# Finding the biaxial strain in the (11-20) plane that gives Ru4Si3Ge (R3) a chosen minimum optical phonon frequency

The aim is to find the biaxial strain in the (11-20) plane at which Ru4Si3Ge (R3) has a minimum optical phonon frequency of 146.2 cm⁻¹, within 0.7 cm⁻¹. The runs were made with PBEsol in the unnamed code. Runs are possible at 0, +1.2, +2.4 and +3.6 %, and not at any setting in between.

Starting at 0 %, the calculation gives 149.8 cm⁻¹. The search began at the edge of the available settings, where the result came out too high. This leaves one direction open, and the run with +1.2 % gives 145.9 cm⁻¹. This is close enough to the target to fall within the tolerance, and the search finishes with two runs. By interpolation between the runs, the setting for exactly 146.2 cm⁻¹ is about +1.11 %.